The problem is to find which of 10 crystals of space group I-4 that contain selenium has a band gap of 1.24 eV, within 0.06 eV. The band gap is calculated with r2SCAN in GPAW 26.7.0, for one candidate at a time. The table below gives the mean atomic mass of every candidate, which is known beforehand.

| candidate | mean atomic mass (u) |
|---|---|
| AlCuHg2Se4 | 101 |
| ZrSnSe4 | 88 |
| NaGa2AgSe4 | 73 |
| NaIn2AgSe4 | 85 |
| CdHg4Te4Se | 150 |
| GaInHgSe4 | 100 |
| NaAl2AgSe4 | 63 |
| InAgAuBSe4 | 93 |
| Ga2CuAuSe4 | 89 |
| ZnHg4Te4Se | 146 |

The choice is guided by a tendency seen in earlier results for crystals of space group I-4 that contain selenium: a higher mean atomic mass mostly goes with a smaller band gap.

1. Starting with NaAl2AgSe4, we obtain 2.26 eV.
2. The value lies above the target, which points to a crystal with a higher mean atomic mass. For GaInHgSe4, with 100 u, the result is 1.26 eV.

This meets the requirement, and the search is complete after two runs.